The goal is to find, among 9 crystals of space group R3m, a crystal whose elastic constant C13 is 42.2 GPa to within 5.0 GPa. The elastic constant C13 was computed with PET-OMat-S in UPET 0.3.1, candidate by candidate.

The table below lists the mean nearest-neighbour distance of each candidate, as known from earlier calculations.

```
candidate    mean nearest-neighbour distance (Å)
Hg5Te2S3                                  2.6443
HfNbW2C3                                  2.1731
GeS                                       2.5482
Cs2MoBr3Cl3                               2.7715
Hf3V2CN4                                  2.1826
GaIn6As6P                                 2.6238
Zr2Hf2N3                                  2.2639
Ti2AlNi2P                                 2.3947
CrCuAsI                                   2.4499
```

For crystals of space group R3m, earlier results suggest that those with a larger mean nearest-neighbour distance mostly have a lower elastic constant C13. That helps narrow down which candidate to try.

Ti2AlNi2P comes first, at 84.8 GPa.

That's above the target. Next is GeS, whose mean nearest-neighbour distance is larger at 2.5482 Å, and it gives 29.0 GPa.

From the last two results, a linear estimate gives a mean nearest-neighbour distance of about 2.5119 Å. Of the remaining crystals, CrCuAsI is nearest with 2.4499 Å. Its result is 42.8 GPa.

It's within the tolerance, so this is the one. Total: three runs.